In this exercise, the share of Ge replaced by Si is varied until the lattice parameter b of Ge2AsP (single layer) equals 21.16 Å within 0.05 Å. The values are calculated with PBE using GPAW. The admissible settings for a run are 0, 33.3, 66.7, 83.3 and 100 %. No other values can be treated.

A first calculation at 83.3 % gives a value of 21.07 Å.

The result lies below the target. To learn in which direction to move, we make a second run at 66.7 % and obtain 21.30 Å.

The search ends without a suitable setting. The results for 66.7 % and 83.3 %, which are adjacent settings, lie on either side of 21.16 Å, yet neither is within the tolerance. Of the two, 83.3 % comes closest, giving 21.07 Å. Interpolating linearly between them, one would reach the target at about 77 %.